At what strain along [001] under uniaxial stress does the transverse strain of Na5InSe2S2 (P2_1) come to -0.209 %, within 0.040 %? Calculations with PBEsol in VASP answer this. The available settings are limited to -1, -0.5, +0.5 and +1 %.

The first calculation is done at +1 %. It comes out at -0.385 %. Our current value is too low, and a crystal that is stretched in one direction usually shrinks across it. The search therefore moves to -0.5 %, which gives 0.211 %. The last two runs, joined by a straight line, put the target at roughly +0.56 %. At +0.5 %, the closest setting to that, the result is -0.206 %. This lies within the tolerance around the target of -0.209 %, and the search stops after three runs.